# Screening tin-doped crystals for a wanted substitution energy

Among 11 tin-doped crystals, the goal is a substitution energy of 1.300 eV, within 0.200 eV. Candidates are calculated individually with PBE using VASP 6.6.1.

The table below lists the distance to the site's neighbours of each candidate, as known from earlier calculations.

| candidate | crystal structure | defect | mean distance to neighbours (Å) |
|---|---|---|---|
| LaAlO3 | I4/mcm | Sn-doped, cell of 40 atoms | 2.03 |
| YPtSb | half-Heusler | Sn-doped, cell of 24 atoms | 2.86 |
| Al2AsP | R3m | Sn-doped, cell of 32 atoms | 2.61 |
| Al2GaP3 | P3m1 | Sn-doped, cell of 24 atoms | 2.56 |
| Sc2InN3 | P-3m1 | Sn-doped, cell of 36 atoms | 2.25 |
| AlGaO3 | R32 | Sn-doped, cell of 40 atoms | 2.18 |
| GaBP2 | P-4m2 | Sn-doped, cell of 32 atoms | 2.47 |
| Sc2GaN3 | P-3m1 | Sn-doped, cell of 24 atoms | 2.22 |
| LuSc2N3 | Immm | Sn-doped, cell of 30 atoms | 2.28 |
| Zr4AlCdC2 | P-6m2 | Sn-doped, −0.75% biaxial strain in the (0001) plane, cell of 32 atoms | 3.19 |
| TiTaAl4 | Imma | Sn-doped, cell of 24 atoms | 2.88 |

Earlier results show that, for tin-doped crystals, those with a larger distance to the site's neighbours mostly have a lower substitution energy. The choice of candidates follows this. Starting with Sn-doped Zr4AlCdC2, the calculated substitution energy is -0.792 eV. This is too low. Going to a smaller distance to the site's neighbours leads to Sn-doped TiTaAl4, at 2.88 Å, which gives 1.215 eV. With this result the crystal counts as a match for 1.300 eV, and no further candidates need to be checked.